I ask at which pressure the mean nearest-neighbour distance of Mg3Sb2 (P-3m1) reaches 2.815 Å, within 0.003 Å, and answer it with PET-MAD-S 1.6 calculations in UPET. Only the settings 0, 1, 2, 3 and 4 GPa are open to calculation.

A first calculation at 0 GPa yields 2.881 Å. The value so far is too high. Since pressure usually brings the atoms closer together, I move to 1 GPa, which gives 2.863 Å.

A straight line through the last two runs reaches the target at about 3.7 GPa. The nearest setting available is 4 GPa, which gives 2.816 Å. This is within the tolerance, so I stop here.